### The hunt for a set maximum gap near the Fermi level among point defects in crystals that contain gallium

There are 14 point defects in crystals that contain gallium to choose from, and the target is a maximum gap near the Fermi level of 3.1 eV, within 0.1 eV. Each candidate gets its own PBEsol calculation in VASP. Previous calculations supply the distance to the site's neighbours for all of the candidates, collected here.

| candidate | crystal structure | defect | mean distance to neighbours (Å) |
|---|---|---|---|
| Ga2InAsP2 | P3m1 | Ge-doped, cell of 24 atoms | 2.474 |
| AlGa2Sb2As | Imm2 | Sn-doped, cell of 30 atoms | 2.778 |
| Ga2AsP | Cm | 5.56% Sn | 2.558 |
| GaAl3N4 | Pm | 8.33% Sc | 2.053 |
| Al2GaInN4 | Pm | 25% Ge | 1.931 |
| Zn2GaCuS4 | I-42m | Si-doped, cell of 32 atoms | 2.293 |
| GaInP2 | R3m | Cd-doped, cell of 28 atoms | 2.495 |
| GaP | wurtzite | Cd-doped, cell of 36 atoms | 2.483 |
| GaN | zinc blende | S-doped, cell of 32 atoms | 2.293 |
| AlGaInAs3 | Pmm2 | Zn-doped, cell of 24 atoms | 2.437 |
| Al5GaN6 | P3m1 | 5% Si | 1.787 |
| GaAlN2 | P3m1 | S-doped, −2% biaxial strain in the (0001) plane, cell of 36 atoms | 2.228 |
| GaAlP2 | P-4m2 | Zn-doped, cell of 32 atoms | 2.347 |
| Al4GaSb5 | Imm2 | Ge-doped, cell of 30 atoms | 2.469 |

A useful pattern holds for point defects in crystals that contain gallium in earlier results: a larger distance to the site's neighbours mostly comes with a smaller maximum gap near the Fermi level. First up is S-doped GaN, with a result of 1.4 eV. To bring the value up, a crystal with a smaller distance to the site's neighbours is chosen: Al5GaN6 with 5% Si, at 1.787 Å. It gives 3.1 eV. This crystal fits, and the search ends here.